# Selecting films with (100) faces by their ionisation energy

The aim was to find which of 12 films with (100) faces has an ionisation energy of 3.6 eV, within 0.1 eV. Candidates were calculated one after another using PBEsol in Quantum ESPRESSO 7.5.

Earlier calculations provide the mean nearest-neighbour distance for every candidate. These values are given in the following table.

```
candidate       crystal structure    film  mean nearest-neighbour distance (Å)
YMnO3(100)                   Pnma   8.4 Å                                1.962
MgHg2Te2S(100)               Imm2   4.5 Å                                2.586
TiSiO4(100)                Pmn2_1   8.4 Å                                1.731
Ga3AsP2(100)                I-4m2   7.8 Å                                2.352
MgSiO3(100)                  C2/m  10.3 Å                                1.773
WO3(100)                   P4/ncc  13.2 Å                                1.793
ScBS3(100)                  I-4m2   6.8 Å                                2.064
ZrSiSe(100)                P4/nmm   7.2 Å                                2.604
Cs2IF(100)                 P4/mbm   4.4 Å                                3.000
GaTlSe2(100)               I4/mcm  15.9 Å                                2.626
In5SbP4(100)                I-4m2   4.3 Å                                2.513
YAlO3(100)                   Pnma   5.3 Å                                1.911
```

For films with (100) faces, earlier results indicate that the ionisation energy is mostly lower where the mean nearest-neighbour distance is larger. The choice of candidates follows this trend.

1. In5SbP4(100) was calculated first and gave an ionisation energy of 4.7 eV.
2. With the result above the target, we turned to Cs2IF(100), whose mean nearest-neighbour distance of 3.000 Å is larger. It yielded 3.6 eV.

It is therefore the crystal that was looked for. The search required two runs.